**Finding the biaxial strain in the (0001) plane at which WMoSe4 (P-6m2) reaches a given minimum direct gap**

Consider WMoSe4 (P-6m2). Calculations with TASK in GPAW are used to find the biaxial strain in the (0001) plane at which its minimum direct gap equals 1.25 eV, to within 0.01 eV. The calculations were done on structures relaxed beforehand with a separate method, PBE+D3(BJ). We are restricted to the settings 0, +0.75, +1.5 and +2.25 %, and no other runs can be performed.

Starting at 0 %, we find 1.49 eV.

The value from the first run, made at an extreme setting, is too high. Because no setting lies further out on that side, the search must turn toward the others, and the next run, with +0.75 %, gives 1.41 eV.

If the last two results are joined by a straight line, the target falls at about +2.25 %. We calculate at +2.25 %, the available setting nearest to it, and get 1.25 eV.

The result lies within the tolerance, and the search for 1.25 eV is complete after three runs.

To close the exercise, the table below summarizes each run in the sequence in which it was made.

| strain (%) | minimum direct gap (eV) |
|---|---|
| 0 | 1.49 |
| 0.75 | 1.41 |
| 2.25 | 1.25 |